## Formation energy across crystals that contain chromium: looking for a match to the target

Which of 9 crystals that contain chromium has a formation energy of -3.093 eV/atom, within 0.100 eV/atom? The formation energy was calculated with LAK in VASP 6.6.1, one candidate at a time. Earlier calculations give the following values of mean nearest-neighbour distance for the candidates.

\begin{tabular}{lr}
\hline
candidate & mean nearest-neighbour distance (Å) \\
\hline
Rb2CrF6 (Fm-3m) & 2.096 \\
CrMoC2 (P-3m1) & 2.112 \\
Cr12CdHgGe2 (Fm-3) & 2.216 \\
TiCrCN (P4/mmm) & 2.135 \\
CrAlMo (I4mm) & 2.582 \\
RbKCrF6 (F-43m) & 2.082 \\
Cr3Mo (Fm-3m) & 2.563 \\
Cr2Al (I4/mmm) & 2.467 \\
HfCr2N3 (I4/mmm) & 2.101 \\
\hline
\end{tabular}

The choice is guided by earlier results for crystals that contain chromium. In these, crystals with a larger mean nearest-neighbour distance mostly also have a higher formation energy.

Starting with Cr2Al, the calculated formation energy is 0.224 eV/atom. Since the value is too high, the next candidate should have a smaller mean nearest-neighbour distance. That is Rb2CrF6, at 2.096 Å, and it yields -3.048 eV/atom. The search is finished: this is the crystal that was sought, found after two runs.